Screening crystals that contain ruthenium for a target density of states near the Fermi level

Problem: which of 11 crystals that contain ruthenium has a density of states near the Fermi level of 0.931 states/eV per atom, to within 0.020 states/eV per atom? We calculate the density of states near the Fermi level with RPBE in SIESTA 5.4.2, one candidate at a time. Before the calculations, all structures were relaxed with a different method, PBEsol.

The table lists the mean atomic mass of the candidates, which is known in advance.

| candidate | structure | mean atomic mass (u) |
|---|---|---|
| Nb2Co3Ru3 | P-4m2 | 83.2 |
| CoRuSi2 | P4/mmm | 54.0 |
| TiNbRu2 | P4/mmm | 85.7 |
| CuAgRu | P3m1 | 90.8 |
| RuWO4 | Cmmm | 58.2 |
| AlRuBi2O6 | R-3 | 64.2 |
| Ti2Ru3Mo | P4/mmm | 82.5 |
| Al2FeRu | P4/mmm | 52.7 |
| CoRuSi4 | R-3m | 45.4 |
| Sr2NbRuO6 | C2/m | 46.5 |
| Ti2NbRu3 | P4/mmm | 82.0 |

Among crystals that contain ruthenium, a higher mean atomic mass has so far mostly gone with a higher density of states near the Fermi level. This guides the choice of the next candidate. The first calculation, for RuWO4, gives 0.461 states/eV per atom. With the value too low, the next choice is TiNbRu2, which has a higher mean atomic mass of 85.7 u and gives 0.751 states/eV per atom. As the value falls short of the target, the next candidate is chosen with a higher mean atomic mass. This is CuAgRu (90.8 u), which yields 0.923 states/eV per atom. The search ends here, since this is the crystal we wanted.